Among 9 crystals that contain silicon, one with a formation energy of -2.71 eV/atom is sought. The tolerance is 0.10 eV/atom. Candidates are calculated one after the other with r2SCAN in the unnamed plane-wave code. Earlier calculations give the mean nearest-neighbour distance of each candidate. The table lists them.

```
candidate   structure  mean nearest-neighbour distance (Å)
La2SiGe          Amm2                                2.889
Si4GeC3          P3m1                                1.947
Si3GeO8           R3m                                1.610
SnSiO4            I-4                                1.675
Hf2SiSnO8        Imm2                                1.908
VMoSi2Ge2        Aem2                                2.598
TiCd2SiO6       Fm-3m                                1.956
Co4IrSi10        C2/m                                2.302
MgZnSiGeO6         R3                                1.843
```

Earlier results for crystals that contain silicon show a trend. Those with a larger mean nearest-neighbour distance mostly have a higher formation energy. This guides the choice. The rule applies only to crystals that contain silicon.

The opening candidate is TiCd2SiO6, with a result of -2.26 eV/atom. This lies above the target. The search moves to a smaller mean nearest-neighbour distance. The candidate is MgZnSiGeO6 (1.843 Å), and it gives -2.36 eV/atom. The result is too high. Next comes SnSiO4, with a smaller mean nearest-neighbour distance of 1.675 Å. Its value is -2.21 eV/atom. Against the rule of thumb, SnSiO4 moved the value away from the target. The mean nearest-neighbour distance does not settle everything. The search carries on. Since the value is too high, we move to a crystal with a smaller mean nearest-neighbour distance, namely Si3GeO8 at 1.610 Å. Its result is -2.64 eV/atom. This is the crystal sought. The search is complete.